# Matching a set ionisation energy within films that contain magnesium

Among 11 films that contain magnesium, an ionisation energy of 5.8 eV (tolerance 0.1 eV) is sought. Each candidate is calculated in turn with revPBE using GPAW. Before these calculations, all structures were relaxed with PBEsol. From earlier calculations, the band gap values are as follows.

| candidate | crystal structure | film | band gap (eV) |
|---|---|---|---|
| Mg2ZnS3(11-20) | P-3m1 | 9.1 Å | 1.163 |
| MgZn2CdS4(11-20) | P3m1 | 7.8 Å | 2.603 |
| MgZn2O3(010) | Imm2 | 19.4 Å | 1.632 |
| Mg2Cd3O5(001) | – | 12 Å, Mg at the surface | 0.620 |
| MgZn2HgS4(11-20) | P3m1 | 9.8 Å | 1.950 |
| MgZnCdTe3(10-10) | P6_3mc | 3.9 Å | 2.285 |
| MgZnO2(11-20) | P3m1 | 4.9 Å | 2.328 |
| MgZnSe2(11-20) | – | 8 Å, Se at the surface | 2.564 |
| MgCd2AsP(11-20) | P3m1 | 4.2 Å | 1.019 |
| MgZnHgS3(11-20) | P3m1 | 4.0 Å | 2.978 |
| Mg2Zn2TeSe3(11-20) | – | 8 Å, Te at the surface | 2.508 |

Earlier results for films that contain magnesium show that those with a larger band gap mostly have a higher ionisation energy. This guides the choice.

The first candidate is Mg2ZnS3(11-20), with a calculated ionisation energy of 4.9 eV.

Since the value is below the target, a candidate with a larger band gap follows: MgZnO2(11-20), at 2.328 eV. Result: 5.6 eV.

From the last two points, a linear estimate points to a band gap of roughly 2.661 eV. MgZn2CdS4(11-20), with 2.603 eV, is the nearest candidate left. Its result is 6.1 eV.

A linear estimate from the last two results gives a band gap of about 2.438 eV. The closest remaining candidate is Mg2Zn2TeSe3(11-20) (2.508 eV), which yields 5.8 eV.

The target value 5.8 eV is met by this crystal, and the search stops.